This search goes through 12 crystals of space group P-3m1 looking for a maximum atomic spin moment of 1.56 μB within 0.08 μB. The maximum atomic spin moment of each candidate comes from a separate WC calculation in FLEUR. The structures used here were relaxed beforehand with PBE. Each candidate's density of states near the Fermi level is known from previous calculations and is listed below.

| candidate | DOS within 0.2 eV of the Fermi level (states/eV per atom) |
|---|---|
| ScNiAu2O4 | 0.31 |
| FePt5 | 1.26 |
| Co5Cu | 1.06 |
| Fe2Ni | 1.26 |
| CrFeAs2 | 0.65 |
| FeNi3Si2 | 0.58 |
| Fe2Ni3 | 1.17 |
| Cr2CN | 0.89 |
| TaRu3N4 | 0.83 |
| FeNi5 | 1.39 |
| Al3Co2Ni | 0.55 |
| FeCo5 | 1.11 |

For crystals of space group P-3m1, earlier calculations suggest that density of states near the Fermi level and maximum atomic spin moment tend to rise together. The choice of the next candidate follows this trend.

For FePt5, the first candidate, we get 2.97 μB. The result is above the target. Next is TaRu3N4, whose density of states near the Fermi level is lower at 0.83 states/eV per atom, and it comes out at 0.00 μB. Drawing a straight line through the two latest results, we expect the target near a density of states near the Fermi level of 1.06 states/eV per atom. The closest remaining candidate is Co5Cu (1.06 states/eV per atom), which gives 1.70 μB. Above target. Going to a lower density of states near the Fermi level, we calculate Cr2CN (0.89 states/eV per atom) and get 0.89 μB. This is where the search stops. Judging by the results and the guiding rule, a matching crystal would have a density of states near the Fermi level somewhere between 0.89 states/eV per atom and 1.06 states/eV per atom. Among the candidates not yet tried, none lies there. The closest result so far is 1.70 μB, for Co5Cu.